Finding the pressure that gives TaAlGe2O6 (Fm-3m) a chosen change in volume per atom

We want the pressure that brings the change in volume per atom of TaAlGe2O6 (Fm-3m) to -2.40 %, to within 0.20 %. Calculations with PBEsol in VASP are used to find it. The available settings are 2, 4, 6 and 8 GPa. Calculations at any other setting cannot be requested.

We start at 2 GPa and obtain -0.99 %. With the first result too high and the first setting already at the edge of the range, there is only one direction left to search. Running 4 GPa next gives -1.92 %. That step helped but did not reach the target. A run further on, at 8 GPa, gives -3.67 %. Fitting a straight line to the last two runs places the target at about 5.1 GPa. We take 6 GPa, the nearest available setting, which yields -2.82 %. No available setting meets the tolerance. The neighbouring settings 4 GPa and 6 GPa bracket the target of -2.40 %, yet both miss it. Of these, 6 GPa comes closest with -2.82 %. Interpolating linearly between their results puts the target at about 5.1 GPa.

The table below lists every run described above, in the order in which it was made.

| pressure (GPa) | change in volume (%) |
|---|---|
| 2 | -0.99 |
| 4 | -1.92 |
| 8 | -3.67 |
| 6 | -2.82 |